### Which thickness of a film with (110) faces gives the wanted density of states near the Fermi level for AlCo (CsCl type)

The task is to find the thickness of a film with (110) faces at which the density of states near the Fermi level of AlCo (CsCl type) reaches 0.71 states/eV per atom, within 0.05 states/eV per atom. Calculations with PBE in VASP answer it. The search is limited to 4, 8.1, 12.1 and 16.1 Å. Runs cannot be made at any other setting.

The search starts at 16.1 Å. The result is 0.49 states/eV per atom. The first run used the setting at one end of the range. Its value was too low. Only settings on one side remain. The next run uses 8.1 Å. It gives 0.73 states/eV per atom. This lies within the tolerance. The search took two runs.